At which pressure does the band gap of H4C9N2O (C2/m) reach 2.64 eV, within 0.02 eV? Calculations with HSE06+D3(BJ) in the unnamed code answer the question. Calculations are available only at 0, 1, 2 and 4 GPa.

The search begins at 0 GPa, which gives 2.85 eV. The search began at the end of the range of settings, where the result came out too high. This leaves settings on one side only. With 2 GPa the calculation gives 2.63 eV. That is close enough to the target of 2.64 eV, and the search stops here.